Out of 10 crystals of space group P6_3mc, we want the one with a band gap of 1.326 eV within 0.090 eV. The band gap comes from TPSS calculations in VASP 6.6.1, done candidate by candidate. The atomic positions and cell shapes used here were obtained earlier with PBE.

We have the mean atomic mass for all candidates in hand. Here it is.

| candidate | mean atomic mass (u) |
|---|---|
| HfSiC2 | 58 |
| HfSiO4 | 45 |
| ZnS | 49 |
| ZrHfVRe3 | 147 |
| CdS | 72 |
| TaSiC2 | 58 |
| GePb2C | 125 |
| TiSiC2 | 25 |
| SnPb2C | 136 |
| ZrSiC2 | 36 |

Earlier results tell us that for crystals of space group P6_3mc, the band gap is mostly smaller when the mean atomic mass is higher. That guides the choice here.

First up is GePb2C, with a result of 0.000 eV.

Too low. The next candidate is CdS, with a lower mean atomic mass of 72 u, and it gives 1.292 eV.

This is close enough to the target of 1.326 eV, and the search ends with this crystal after two runs.